Screening crystals of four elements for a target formation energy

Among 14 crystals of four elements, which one has a formation energy equal to −2.5247 eV/atom, to within 0.1000 eV/atom? We answer this by calculating the formation energy of candidates in turn, using WC in GPAW 26.7.0. We begin with the mean nearest-neighbour distance of each candidate, known from previous calculations and set out below.

| candidate | mean nearest-neighbour distance (Å) |
|---|---|
| Ca2MgSbN (P4/mmm) | 2.48 |
| Li2NbVO6 (R3) | 1.84 |
| AlInSbAs (R3m) | 2.55 |
| AlIn2Sb2P (I-4m2) | 2.62 |
| HfTlIrRu (F-43m) | 2.80 |
| Y2GaInN4 (P-42m) | 2.10 |
| BaGe2PbO6 (Fm-3m) | 2.10 |
| Al8CoCuRu2 (P4/mmm) | 2.47 |
| Na2TaNbO6 (R3) | 2.01 |
| ZrCo6Si4Ge2 (P3m1) | 2.37 |
| GaIn3Sb2As2 (Cm) | 2.60 |
| ZnAl4CdO8 (F-43m) | 1.94 |
| ZnCdHgSe3 (Imm2) | 2.55 |
| LiAl3Ag2Te6 (P31m) | 2.74 |

Among crystals of four elements, a larger mean nearest-neighbour distance has mostly gone with a higher formation energy in earlier results, and this guides which candidate to try. The search opens with GaIn3Sb2As2, which gives −0.1429 eV/atom. The result is above the target. The next candidate should have a smaller mean nearest-neighbour distance, and ZnAl4CdO8, at 1.94 Å, gives −2.5764 eV/atom. This is the crystal we were looking for, so the search ends here.